I wanted to know at which biaxial strain in the (110) plane the density of MnAl2Co (P4/mmm) reaches 5.65 g/cm³, within 0.01 g/cm³. I answered this with calculations using MACE-MPA-0 in MACE 0.3.16. Calculations are possible at -2.4, -1.2, 0, +1.2 and +2.4 % only, and at no other setting.

The first run, at 0 %, gives 5.72 g/cm³. So far the value is too high. Since stretching a crystal usually lowers its density, I moved to +2.4 %, which gives 5.58 g/cm³. A straight line through the last two runs reaches the target at about +1.2 %. The nearest setting available is +1.2 %, which gives 5.65 g/cm³. This is within the tolerance, so I ended the search here.